Looking among crystals that contain selenium for a given band gap

Question: which of the 8 crystals that contain selenium has a band gap of 1.80 eV, within 0.07 eV? I calculate the band gap with PBEsol+D3 in GPAW 26.7.0, one candidate at a time. Structure relaxation was done earlier, with PBEsol. The candidates with their known mean atomic mass:

| candidate | structure | mean atomic mass (u) |
|---|---|---|
| KGaSe2 | I-42d | 67 |
| Zn3CdSe2S2 | Cmm2 | 66 |
| CdSe4S | Pmn2_1 | 77 |
| Cd6TeSe4S | P3m1 | 96 |
| Cd3TeSe2 | Cmc2_1 | 104 |
| GaAgSeO | Pm | 68 |
| NaGaSe2 | I-42d | 63 |
| LiGaSe2 | I-42d | 59 |

In earlier results for crystals that contain selenium, mean atomic masses and band gaps mostly move in opposite directions, a higher mean atomic mass with a smaller band gap. That guides which candidate I try.

Run 1 is CdSe4S, giving 0.66 eV.

Too low. I switch to a lower mean atomic mass, choosing LiGaSe2 at 59 u: 2.15 eV.

Linear estimate: a mean atomic mass of about 63 u. Among the remaining crystals NaGaSe2 comes closest at 63 u. It gives 1.77 eV.

It matches 1.80 eV within the tolerance, so this is the crystal I wanted.